Search over pressure for Ti2O (CdI2 type). Goal: volume per atom 12.184 Å³ ± 0.020 Å³. Each run uses PET-OMat-S in UPET. The available settings are limited to 0, 2, 4 and 6 GPa.

The search begins at 0 GPa, with a result of 12.309 Å³.

The result so far is too high, and pressure lowers the volume per atom. This points to 4 GPa, which gives 12.047 Å³.

By a linear estimate the target lies at about 1.9 GPa. The next run is at the nearest available setting, 2 GPa: 12.175 Å³.

This is within tolerance. The search ends.